## How the biaxial strain in the (001) plane sets the in-plane stress of Sc2InN3 (Immm)

Using VASP 6.6.1 with PBEsol, we search for the biaxial strain in the (001) plane at which the in-plane stress of Sc2InN3 (Immm) equals 9.3 GPa to within 1.0 GPa. Keep in mind that runs are possible at -2.4, -1.2, +1.2 and +2.4 % and at no other settings.

At +1.2 %, the first calculation yields 5.0 GPa. The result is too low. Physics helps with the next choice here: more stretching needs more tensile stress. Following this, we move to +2.4 %, which gives 9.6 GPa. This value is close enough to the target, so the search is finished.